## Finding the biaxial strain in the (001) plane that gives Ca2In2O5 (Ima2) the wanted minimum direct gap

The question here is at which biaxial strain in the (001) plane the minimum direct gap of Ca2In2O5 (Ima2) reaches 0.97 eV, within 0.01 eV. Calculations with PBE in VASP are used to answer it. Runs are possible at -1, -0.5, 0, +0.5 and +1 % and at no other setting.

The first run, at 0 %, gives 1.01 eV.
The value is too high, and a single run does not indicate the direction. A second run at +1 % therefore follows, and it gives 0.93 eV.
From the last two runs, a linear estimate places the target near +0.50 %. The run at +0.5 %, the nearest available setting, gives 0.97 eV.
This meets the tolerance, and no further runs are needed.